We determine the pressure for which the mean nearest-neighbour distance of Cs2TeCl6 (Fm-3m) equals 2.7576 Å within 0.0030 Å, and we do so by running PBEsol calculations in the unnamed plane-wave code. For this question, the available settings are 0, 1, 2 and 3 GPa, and we cannot compute any values in between.

The search starts at 0 GPa, where the result is 2.8005 Å. The current value is too high, and pressure usually brings the atoms closer together. The next setting is therefore 2 GPa. It returns 2.7574 Å.

The result falls within the tolerance, so no further run is needed. An interpolation between the runs gives about 1.99 GPa as the setting for exactly 2.7576 Å.